Matching a wanted effective electron mass within a set of crystals that contain tantalum

We looked for a crystal with an effective electron mass of 0.44 mₑ, within 0.03 mₑ, among 9 crystals that contain tantalum. Each candidate was calculated in turn with r2SCAN in the unnamed code. For each candidate, the minimum direct gap was available from previous calculations, as the table shows.

| candidate | minimum direct gap (eV) |
|---|---|
| TaPb2BiO6 (Pmm2) | 2.02 |
| TaInO4 (Cmmm) | 3.05 |
| Li3TaO4 (Pmn2_1) | 6.25 |
| TaAgO3 (Fd-3m) | 1.96 |
| K2TaBiO6 (Fm-3m) | 1.17 |
| K2TaAsO6 (Fm-3m) | 2.70 |
| LiTaCu2S4 (P-42m) | 2.43 |
| LuTaO4 (Pmn2_1) | 4.99 |
| TaNbO5 (Pmc2_1) | 3.24 |

Previous results had indicated that, among crystals that contain tantalum, a larger minimum direct gap usually meant a larger effective electron mass, and candidates were chosen with this in view.

1. A first calculation, for LiTaCu2S4, gave an effective electron mass of 1.08 mₑ.
2. Since the result was too high, the search moved to TaAgO3, a crystal with a smaller minimum direct gap of 1.96 eV. Its value was 0.45 mₑ.

This result met the target of 0.44 mₑ within the tolerance, so the crystal sought had been identified after two runs.